A hunt through crystals that contain zinc for a given mean nearest-neighbour distance

We have 12 crystals that contain zinc and want one with a mean nearest-neighbour distance of 2.42 Å, give or take 0.04 Å. Each candidate gets its own r2SCAN calculation in VASP 6.6.1.

The mean atomic mass of every candidate is already known, as the table below lists.

```
candidate,mean atomic mass (u)
ZnP3 (R-3m),40
ZnSnS2 (P4/mmm),62
Zn3Al2N4 (C2/c),34
Zn2BeHg3Te6 (Cm),126
MgZnO2 (R3m),30
Zn3PbSe4 (Pm-3m),90
Zn5SnTe6 (P3m1),101
NbZnAu6 (P4/mmm),168
Mg2Zn2Se3S (Pm),56
ZnAlGaSe4 (I-4),68
Na4MgZnSi2O8 (P1),23
ZnSnO3 (Amm2),46
```

Earlier results for crystals that contain zinc show that those with a higher mean atomic mass mostly have a larger mean nearest-neighbour distance as well. This trend guides the choice of candidates.

The first candidate is Zn2BeHg3Te6, and its mean nearest-neighbour distance comes out at 2.64 Å.

Since the value lies above the target, we choose Zn5SnTe6 for its lower mean atomic mass, 101 u. Its result is 2.68 Å.

Against expectation, Zn5SnTe6 takes the result further from the target. The mean atomic mass clearly does not settle everything, and the search goes on. To bring the value down, we try ZnAlGaSe4, with a mean atomic mass of 68 u, which is lower. It returns 2.41 Å.

This is the crystal the search is after, found after three runs.